This section searches 12 crystals that contain oxygen for an elastic constant C44 of 34.88 GPa, with a tolerance of 3.00 GPa. The elastic constant C44 is calculated for each candidate in turn, with PBE in VASP 6.6.1. The following values of formation energy come from earlier calculations on the candidates.

<table>
<tr><th>candidate</th><th>structure</th><th>formation energy (eV/atom)</th></tr>
<tr><td>MgHgO2</td><td>P3m1</td><td>-1.3616</td></tr>
<tr><td>Sc2GaInO6</td><td>R3</td><td>-2.5686</td></tr>
<tr><td>TiGe2SnO6</td><td>R3m</td><td>-1.7660</td></tr>
<tr><td>MgMnO2</td><td>P3m1</td><td>-1.9707</td></tr>
<tr><td>Cs2SnH6O6</td><td>R-3</td><td>-1.3206</td></tr>
<tr><td>ZrHfTiSiO8</td><td>I-4m2</td><td>-3.1846</td></tr>
<tr><td>TaAlPb2O6</td><td>P4/mmm</td><td>-2.2098</td></tr>
<tr><td>Ba2HfTiO6</td><td>Fm-3m</td><td>-3.2624</td></tr>
<tr><td>La2AlRuO6</td><td>P4/mmm</td><td>-2.6395</td></tr>
<tr><td>Ba2SnPbO6</td><td>P4/mmm</td><td>-1.9117</td></tr>
<tr><td>Sr2CaO3</td><td>P-3m1</td><td>-2.7918</td></tr>
<tr><td>CdSnO3</td><td>R-3</td><td>-1.4281</td></tr>
</table>

Earlier results for crystals that contain oxygen show that those with a higher formation energy mostly have a lower elastic constant C44. This guides the choice of the next candidate.

Starting with MgHgO2, the elastic constant C44 comes out at 16.07 GPa.

The result is below the target. The next candidate, TiGe2SnO6, has a lower formation energy of -1.7660 eV/atom and gives 27.13 GPa.

A linear estimate places the target at a formation energy of about -2.0494 eV/atom. The nearest candidate still available is MgMnO2, with -1.9707 eV/atom, and its result is 33.54 GPa.

This crystal is the one that was looked for, so the search ends after three runs.